**Locating a specified minimum direct gap among crystals that contain oxygen**

Candidates: 15 crystals that contain oxygen. The minimum direct gap of each is calculated in turn with PBE+D4 in VASP until one reaches 5.31 eV within 0.20 eV. The crystal structures were relaxed beforehand with a different method, PBE. For guidance, the already known mean atomic mass of the candidates is tabulated below.

| candidate | mean atomic mass (u) |
|---|---|
| Na6IBrO2 (P4/mmm) | 37.7 |
| ZnO (wurtzite) | 40.7 |
| Mg2ZnO3 (Immm) | 27.0 |
| ZnO (P6_3mc) | 40.7 |
| Ca4B3SbO10 (Cm) | 26.4 |
| Al2CuAgO4 (P-6m2) | 36.2 |
| Ag2O3 (Fdd2) | 52.7 |
| Zn4B3SbO10 (Cm) | 32.0 |
| MgO (P6_3mc) | 20.2 |
| MgZnCd2O4 (Pm) | 47.3 |
| SiO2 (P4_32_12) | 20.0 |
| CsClO4 (F-43m) | 38.7 |
| AlGaIn2O6 (P-6m2) | 42.2 |
| AlGaIn2O6 (R3) | 42.2 |
| MgCu2Si2O6 (R-3) | 27.6 |

Guide for crystals that contain oxygen: a higher mean atomic mass mostly means a smaller minimum direct gap, according to earlier results. MgZnCd2O4 is calculated first. Its minimum direct gap is 0.54 eV. To raise the value, a crystal with a lower mean atomic mass is taken: MgO, at 20.2 u. Its result is 3.45 eV. The result is below the target, so the next candidate has a lower mean atomic mass: SiO2, at 20.0 u. It gives 5.43 eV. This is the crystal sought, and the search ends.